Finding the strain along [001] under uniaxial stress that gives CoPt2Rh (C2/m) the wanted transverse strain

We looked for the strain along [001] under uniaxial stress at which the transverse strain of CoPt2Rh (C2/m) comes to 0.38 %, give or take 0.08 %. All runs were done with SevenNet-l3i5 in SevenNet. Keep in mind that results exist only at -2, -1, +1 and +2 %.

A first calculation at -2 % comes out at 0.78 %. The value so far is too high. Since a crystal that is stretched in one direction usually shrinks across it, the next setting to try is +1 %, which gives -0.39 %. The last two points, joined by a straight line, hit the target at about -1.0 %. At -1 %, the nearest setting on offer, the result is 0.37 %. This lands within the tolerance around the target of 0.38 %, so no further runs are needed.